### Tuning the band gap of SnO2 (rutile) by strain along [001] under uniaxial stress

To find the strain along [001] under uniaxial stress giving SnO2 (rutile) a band gap of 0.917 eV (tolerance 0.007 eV), a series of WC calculations was run in Quantum ESPRESSO 7.5. The crystal structures had been relaxed with PBEsol before these calculations. Runs are limited to -1, -0.5, 0, +0.5 and +1 %.

A first calculation at +0.5 % yields 0.809 eV. The result falls short of the target. A second run at -0.5 %, needed to establish the direction, yields 0.879 eV. A straight line through the last two points meets the target at about -1.04 %, so the next run is at -1 %, the nearest available setting. It gives 0.913 eV. This is within the tolerance, and the search ends.